Exercise: search 9 crystals of three elements for a mean nearest-neighbour distance of 2.52 Å. The tolerance is 0.03 Å. We calculate one candidate at a time with PET-MAD-S 1.6 in UPET. We already have the mean atomic mass for each crystal. It is shown in the table.

| candidate | structure | mean atomic mass (u) |
|---|---|---|
| TaNb5P6 | Amm2 | 69 |
| K2NiF6 | Fm-3m | 28 |
| Si3GeC4 | Pmm2 | 26 |
| ZrMoN2 | R-3m | 54 |
| Ti3WSi4 | Pm | 55 |
| Nb4CN2 | I4/mmm | 59 |
| LuAuSn | half-Heusler | 164 |
| NbMoO4 | Pmn2_1 | 42 |
| In3Sb2As | P3m1 | 110 |

We can use a trend found in earlier results for crystals of three elements. In these crystals, the mean nearest-neighbour distance is mostly larger where the mean atomic mass is higher. That guides our choice.

A first calculation for Ti3WSi4 yields a mean nearest-neighbour distance of 2.45 Å. This is too low. So we choose a crystal with a higher mean atomic mass: TaNb5P6, with 69 u. It gives 2.54 Å. The result agrees with the target 2.52 Å within the tolerance. The search ends with this crystal after two runs.